### Finding the share of Nb replaced by Hf that gives BaNbO3 (cubic perovskite) a set lattice parameter a

At which share of Nb replaced by Hf does BaNbO3 (cubic perovskite) reach a lattice parameter a of 4.186 Å, within 0.002 Å? MACE-MPA-0 calculations in MACE answer this. The available settings are 0, 25, 50 and 75 %, and no others.

At 75 %: 4.195 Å.

With the extreme setting the value is too high, which leaves settings on one side only. 25 % comes next and gives 4.169 Å.

A linear estimate puts the target at about 58 %, so 50 % is next and gives 4.185 Å.

50 % meets the target with 4.185 Å. Total: three runs.